Locating a crystal with a specified mean nearest-neighbour distance among crystals of space group P2/m that contain tellurium

Target: a mean nearest-neighbour distance of 2.771 Å, within 0.010 Å, among 16 crystals of space group P2/m that contain tellurium. Candidates are calculated sequentially with rev-vdW-DF2 in VASP 6.6.1.

The candidates, with their known values of mean atomic mass, are as follows.

```json
[
  {"candidate": "HfTaTe4", "mean atomic mass (u)": 144.97},
  {"candidate": "VPtTe2S2", "mean atomic mass (u)": 94.22},
  {"candidate": "PdPtTe4", "mean atomic mass (u)": 135.32},
  {"candidate": "ZrMoTe4", "mean atomic mass (u)": 116.26},
  {"candidate": "HfPtTe2Se2", "mean atomic mass (u)": 131.12},
  {"candidate": "HfNbTe2Se2", "mean atomic mass (u)": 114.09},
  {"candidate": "ZrNbTe2S2", "mean atomic mass (u)": 83.91},
  {"candidate": "TaFeTe4", "mean atomic mass (u)": 124.53},
  {"candidate": "NbPtTe2S2", "mean atomic mass (u)": 101.22},
  {"candidate": "FeSbTe4", "mean atomic mass (u)": 114.67},
  {"candidate": "TiSnTe4", "mean atomic mass (u)": 112.83},
  {"candidate": "VCrTe4", "mean atomic mass (u)": 102.22},
  {"candidate": "TaPtTe2S2", "mean atomic mass (u)": 115.89},
  {"candidate": "ScSbTeSe2", "mean atomic mass (u)": 90.45},
  {"candidate": "WSnTe4", "mean atomic mass (u)": 135.49},
  {"candidate": "PtSnTe4", "mean atomic mass (u)": 137.36}
]
```

Among crystals of space group P2/m that contain tellurium, a higher mean atomic mass has mostly gone with a larger mean nearest-neighbour distance in earlier results. The search uses this to decide which candidate to try. We begin with VPtTe2S2, which gives 2.501 Å. Since the value is too low, HfTaTe4 is tried next because of its higher mean atomic mass of 144.97 u. Its result is 2.827 Å. A linear estimate from the last two results suggests a mean atomic mass of roughly 136.25 u. The nearest remaining candidate is WSnTe4, at 135.49 u, which yields 2.774 Å. This crystal meets the target of 2.771 Å, which concludes the search after three runs.